### Search over biaxial strain in the (010) plane for a prescribed volume per atom of ZrSi2O6 (C222)

We sought the biaxial strain in the (010) plane at which the volume per atom of ZrSi2O6 (C222) reaches 17.483 Å³, within 0.020 Å³, using PET-MAD-S 1.6 calculations in UPET 0.3.1. Runs are available at 0, +1.5, +3 and +4.5 % and at no other settings.

Starting at +1.5 %, we obtain 17.187 Å³. The value obtained so far is too low. Since stretching a crystal usually gives it more volume, the next run was made at +4.5 %, which gives 17.489 Å³. The search therefore ends at +4.5 %, with 17.489 Å³, after two runs.